Required biaxial strain in the (0001) plane for a target minimum direct gap in BN (wurtzite)

The minimum direct gap of BN (wurtzite) depends on the biaxial strain in the (0001) plane. Target: 9.669 eV, tolerance 0.040 eV. Each run is a GFN1-xTB calculation in tblite. Results can be obtained only for 0, +1, +2 and +3 %.

We begin at +1 % and get 9.417 eV.

That is too low. One run does not show which way to go, so a second run is made at 0 %. It gives 9.659 eV.

The target was 9.669 eV. This result is within the tolerance, so the search stops.